The aim is to find the biaxial strain in the (001) plane that gives AlSb (zinc blende) a band gap of 1.223 eV, to within 0.020 eV. We run calculations with r2SCAN in VASP to find it. The runs are limited to -3.6, -2.4, -1.2 and 0 %.

At 0 %, the first run gives 1.490 eV. The search started at one end of the range, and the result was too high. That leaves only the settings on one side. I chose -1.2 % for the next run. The result was 1.380 eV.

A straight line through the last two runs reaches the target at about -2.9 %. The nearest setting we can use is -2.4 %. It gives 1.266 eV. The result moved toward the target but fell short. We take a further step, to -3.6 %, and get 1.149 eV. The settings -3.6 % and -2.4 % are neighbours. The target of 1.223 eV lies between their results. Neither result is within the tolerance. The closest one is -2.4 %, with 1.266 eV. A straight line between the two results reaches the target at about -2.8 %.